## Which biaxial strain in the (0001) plane brings the volume per atom of HgTe (P3_221) to a set value

Using PBEsol in the unnamed plane-wave code, we calculate the volume per atom of HgTe (P3_221) at several values of the biaxial strain in the (0001) plane until it reaches 30.313 Å³, within 0.040 Å³. Calculations are available only at 0, +0.75, +1.5 and +2.25 %, so the answer has to be chosen from among these settings.

At 0 %, the first run gives a value of 29.833 Å³.

As the value we have is too low, we use the fact that stretching a crystal usually gives it more volume to decide where to go next. This points to +1.5 %, for which the calculation gives 30.326 Å³.

This is within the tolerance, so the search ends here after two runs.